This memo sets out a search among 14 crystals of space group P4/mmm for a maximum zone-centre phonon frequency without LO shift of 410.85 cm⁻¹ within 30.00 cm⁻¹, calculating one candidate at a time with PBEsol in VASP. For each candidate, the mean nearest-neighbour distance from previous calculations is tabulated below.

```
candidate   mean nearest-neighbour distance (Å)
Lu2ScAlO6                                  2.01
TiRu2Mo                                    2.62
Zr2ZnPbO6                                  2.22
MgCrO2                                     2.00
KLaSn2O6                                   2.19
MgInHC                                     2.20
Sc2GaCo                                    2.74
SnPbTeSe                                   3.10
TaAl2Rh                                    2.75
InAgO                                      2.27
Cu7Ir                                      2.53
CuSiSb2                                    2.92
Cs2LiBiCl6                                 2.81
K2CuBr4                                    2.68
```

In crystals of space group P4/mmm, earlier calculations show the maximum zone-centre phonon frequency without LO shift tending to be lower when the mean nearest-neighbour distance is larger. Candidates are chosen with this in mind.

CuSiSb2 was calculated first and gives 150.61 cm⁻¹. Next comes TiRu2Mo, chosen for its smaller mean nearest-neighbour distance of 2.62 Å because the last result was too low, and it yields 284.07 cm⁻¹. From the last two results, a linear estimate puts the target at a mean nearest-neighbour distance of roughly 2.34 Å. Among those left, InAgO is nearest with 2.27 Å. It yielded 363.98 cm⁻¹. The last two results, joined by a straight line, point to a mean nearest-neighbour distance of about 2.06 Å. Lu2ScAlO6, with 2.01 Å, is the closest remaining candidate and gives 887.54 cm⁻¹. The straight line through the two latest results meets the target at a mean nearest-neighbour distance of about 2.25 Å. Among the remaining crystals Zr2ZnPbO6, with 2.22 Å, is closest, and its result is 841.10 cm⁻¹. Search closed after five runs. On the results to date and the rule used to guide the search, the required crystal should have a mean nearest-neighbour distance between 2.22 Å and 2.27 Å. None of the candidates not yet tried falls within that range. The nearest result was that of InAgO, at 363.98 cm⁻¹.